What pressure brings the lattice thermal conductivity at 300 K of GaInP2 (P3m1) to 38.00 W/(m K)? We accept anything within 0.10 W/(m K) and find it with PET-OMat-S+D3(BJ) calculations in UPET 0.3.1. The settings we can run are 0, 0.5, 1 and 1.5 GPa, and those are the only ones available to us.

A first run at 0 GPa gives 39.41 W/(m K). Starting at the edge of the available settings gave a value above what we want. Nothing lies past that edge, so the search can only continue inward, with 0.5 GPa. That run gives 38.84 W/(m K). We keep going in the same direction, to 1 GPa, since the last step didn't reach the target. The result is 38.03 W/(m K). This result is close enough to the target of 38.00 W/(m K), which ends the search.